The share of Zn replaced by Mg is varied until the density of Zn5HgSe2S4 (Cm) lies within 0.1 g/cm³ of 3.3 g/cm³. The density is obtained with PBE in the unnamed plane-wave code. Only the settings 0, 20, 60, 80 and 100 % are available for calculation.

Starting at 0 %, the result is 5.1 g/cm³. A value that is too high at the end of the range leaves only one direction open. This was the case for the first run. The next run used 60 %. The calculation gave 4.0 g/cm³. A linear estimate from the last two runs places the target near 98 %. The run at 100 %, the nearest available setting, gives 3.4 g/cm³. The target is met within the tolerance. The search ends with this run.

Every run described above appears in the table below, listed in the order it was made.

| share replaced (%) | density (g/cm³) |
|---|---|
| 0 | 5.1 |
| 60 | 4.0 |
| 100 | 3.4 |